## Dependence of the mean nearest-neighbour distance of SiC (P3m1) on biaxial strain in the (0001) plane

At which biaxial strain in the (0001) plane does the mean nearest-neighbour distance of SiC (P3m1) come to 1.860 Å, within 0.001 Å? We answer this with Tersoff calculations in LAMMPS 22 Jul 2025. Calculations are available only at -1.6, -0.8, 0, +0.8 and +1.6 %.

The first run, at +1.6 %, gives 1.876 Å. It is known that stretching a crystal usually moves its atoms apart. As the result was too high, the search moved to 0 % and obtained 1.871 Å. The change went the right way but fell short. Continuing to −0.8 % gives 1.860 Å. This result lies within the tolerance, which ends the search after three runs.